My goal was a density of 4.24 g/cm³ for TiSi (Pnma), within 0.01 g/cm³, by adjusting the biaxial strain in the (001) plane. I did the calculations in VASP 6.6.1 at the PBEsol level. I can't choose the setting freely. The runs can be done at 0, +1.2, +2.4 and +3.6 % and at no other values.

I began with 0 %, which gave 4.35 g/cm³. The value so far was too high. Since stretching a crystal usually lowers its density, I knew which side to go to, and the next run at +1.2 % gave 4.27 g/cm³. The last step went the right way but not far enough, so I went on to +2.4 %. It gave 4.20 g/cm³. I could not find a setting within the tolerance. The target, 4.24 g/cm³, lies between what I got for +1.2 % and for +2.4 %, which are next to each other in the list. +1.2 % is closer, with 4.27 g/cm³, and linear interpolation suggests the target would be reached near +1.7 %.

Here is the full list of runs, in the order I ran them.

| strain (%) | density (g/cm³) |
|---|---|
| 0 | 4.35 |
| 1.2 | 4.27 |
| 2.4 | 4.20 |